At what thickness of a film with (11-20) faces does the surface energy of SiC (P3m1) come to 2.621 J/m², within 0.006 J/m²? Calculations with PET-OMat-S in UPET 0.3.1 answer this. The available settings are limited to 4.6, 6.2, 7.7 and 9.3 Å.

The first run, at 9.3 Å, gives 2.674 J/m². The value from the first run, made at one end of the range of settings, is too high. The remaining candidates all lie on one side of it. Taking 6.2 Å next, we get 2.620 J/m². The result is close enough to the target, so we are done after two runs.